We look for a maximum zone-centre phonon frequency without LO shift of 180 cm⁻¹, within 7 cm⁻¹, among 11 crystals that contain selenium. The candidates are calculated one after the other with PET-OMat-S, run in UPET 0.3.1. The mean atomic mass of every candidate is known beforehand and is shown below.

```
candidate   structure  mean atomic mass (u)
ZnHg2TeSe2      P-3m1                   125
Hg6Te3Se2S       P3m1                   148
Ge7Te3Se3S         Cm                    83
Mg5TeSeS3         R3m                    42
Cd5HgTeSe5       P3m1                   107
Mg4Se3S         P-43m                    46
MgMnSeS          Pmm2                    48
HfTiSe4          Cmmm                    90
ZnPb2Te2Se      P-3m1                   136
ScGeSbSe4        Cmme                    79
Sn4SeS7           R3m                    65
```

We can make use of earlier results for crystals that contain selenium. In those, the mean atomic mass and the maximum zone-centre phonon frequency without LO shift mostly move in opposite directions, so a higher mean atomic mass points to a lower maximum zone-centre phonon frequency without LO shift.

The first candidate is Mg4Se3S, which gives 311 cm⁻¹. That is too high, so next we pick a crystal with a higher mean atomic mass: Cd5HgTeSe5, at 107 u. It gives 180 cm⁻¹. That value is near enough to the target, and we stop here with this crystal.